We look for a crystal among 11 crystals that contain magnesium whose minimum direct gap is 4.154 eV, to within 0.080 eV. Each candidate is calculated separately with LAK, using VASP. All structures come from a preceding relaxation carried out with PBE. For every candidate, the mean atomic mass is known beforehand. It is given in the following table.

```
candidate  structure  mean atomic mass (u)
Mg2SnO4         Imma                 33.05
MgSn5O6           Cm                 59.49
MgMoPb2O6      Fm-3m                 63.06
MgZnIn4O8      F-43m                 48.35
MgMoPb2O6       C2/m                 63.06
SrMg2Sb2       P-3m1                 75.95
Mg3ZnO4        Pm-3m                 25.29
Mg3Te2S        I-4m2                 60.03
Mg4Se3S        Pm-3m                 45.77
MgCdTe2          R3m                 97.98
Mg2Zn3Se5        R3m                 63.96
```

To guide the choice, we rely on a trend seen in earlier results for crystals that contain magnesium: where the mean atomic mass is higher, the minimum direct gap is mostly smaller. The first calculation, for MgZnIn4O8, gives 2.303 eV. The value falls short of the target. A candidate with a lower mean atomic mass is Mg2SnO4 (33.05 u), and its result is 3.353 eV. We are below the target and go to a lower mean atomic mass: the calculation for Mg3ZnO4 (Pm-3m), with a mean atomic mass of 25.29 u, yields 4.286 eV. After three runs, the search comes to an end without finding the crystal. With a target of 4.154 eV, the results and the guiding rule narrow the mean atomic mass to the range from 25.29 u to 33.05 u. None of the candidates not yet computed lies inside it. The result closest to the target was that of Mg3ZnO4 (Pm-3m), at 4.286 eV.